Crystals that contain gallium screened for a given formation energy

We searched 13 crystals that contain gallium for one with a formation energy of -3.057 eV/atom, within 0.100 eV/atom, calculating the formation energy of each candidate in turn with rSCAN in GPAW. The table below gives the mean nearest-neighbour distance for each candidate, taken from calculations made earlier.

| candidate | mean nearest-neighbour distance (Å) |
|---|---|
| YGaO3 (P6_3/mmc) | 2.003 |
| LiGaS2 (I-42d) | 2.326 |
| AlGaSbAs (P3m1) | 2.521 |
| Ga2AsP (R3m) | 2.395 |
| VGa2 (P6_422) | 2.560 |
| GaP (WC type) | 2.595 |
| Ga2Pt (antifluorite) | 2.567 |
| GaAlP2 (P3m1) | 2.369 |
| ZnAlGaSiAs4 (I-4) | 2.401 |
| Sc6Ga2O (Fm-3m) | 2.377 |
| LaGaO3 (cubic perovskite) | 2.110 |
| GaAuS2 (I-42d) | 2.357 |
| Ga2CS (P3m1) | 2.082 |

Earlier results for crystals that contain gallium showed that those with a larger mean nearest-neighbour distance mostly had a higher formation energy, and this guided the choice of candidates.

GaP was taken first, and its formation energy came out at 0.115 eV/atom.

That was too high, so a crystal with a smaller mean nearest-neighbour distance came next: Ga2CS, whose mean nearest-neighbour distance was 2.082 Å. It gave -0.151 eV/atom.

The result was above the target, and we moved to a smaller mean nearest-neighbour distance with YGaO3 (2.003 Å), which gave -2.993 eV/atom.

This was the crystal we had been looking for, and the search ended there.